This section describes a search for the biaxial strain in the (11-20) plane that brings the density of LiCo6P4 (P-6m2) to 6.923 g/cm³, within a tolerance of 0.010 g/cm³. All runs used PET-OMAD-S in UPET. The setting can take only the values -3, -2, -1 and 0 %, and no other values were available for the calculations.

The first run, at 0 %, gives 6.758 g/cm³.

Our value is too low. We know that stretching a crystal usually lowers its density, so the next setting to try is −2 %, and it yields 6.923 g/cm³. This is within the tolerance, so the search is complete.